Finding the thickness of a film with (100) faces at which CaLi2SiO4 (I-42m) reaches the wanted mean nearest-neighbour distance

Goal: the thickness of a film with (100) faces at which the mean nearest-neighbour distance of CaLi2SiO4 (I-42m) reaches 1.7825 Å, within 0.0009 Å. Calculations with rigid-ion Morse in LAMMPS 22 Jul 2025 answer this. At present, runs can be done only at 5, 7.5, 10 and 12.6 Å.

We start at 10 Å and obtain 1.7842 Å. Too high. One point gives no direction, so the second run is at 7.5 Å, giving 1.7819 Å. That lies within tolerance of the target of 1.7825 Å. The search ends after two runs.